### Crystals that contain strontium screened for a target density

We look for a crystal with a density of 5.578 g/cm³, within 0.080 g/cm³, among 11 crystals that contain strontium. Candidates are calculated one at a time with CHGNet 0.3.0, using the chgnet package. Each candidate's mean atomic mass is already available and is shown in the table below.

```
candidate,structure,mean atomic mass (u)
BaSrHf2O6,Fm-3m,68
SrZrHfSnO6,R3m,57
SrCuO2,P4/mmm,46
Sr2BrN,R-3m,67
Sr2TiMnO6,P4/mmm,37
SrZrO3,Imma,45
Sr2ZnWO6,P2_1/c,52
SrFeSnBiO6,F-43m,57
SrCaHf2O6,P4/mmm,58
SrMnInO4,I4mm,46
Sr2ZrTiO6,Amm2,41
```

Among crystals that contain strontium, a higher mean atomic mass has mostly gone together with a higher density in earlier results, and the search uses this to choose the next candidate.

1. Starting with Sr2TiMnO6, the calculated density is 5.192 g/cm³.
2. This is too low, so the next candidate has a higher mean atomic mass: Sr2ZrTiO6, whose mean atomic mass is 41 u. It gives 4.923 g/cm³.
3. Against expectation, Sr2ZrTiO6 lies further from the target. The mean atomic mass alone does not decide the outcome, so the search goes on. Since the value is too low, the next choice is SrCuO2, with a higher mean atomic mass of 46 u. The result is 5.604 g/cm³.

That value is close enough to 5.578 g/cm³, so this crystal is the one sought, found after three runs.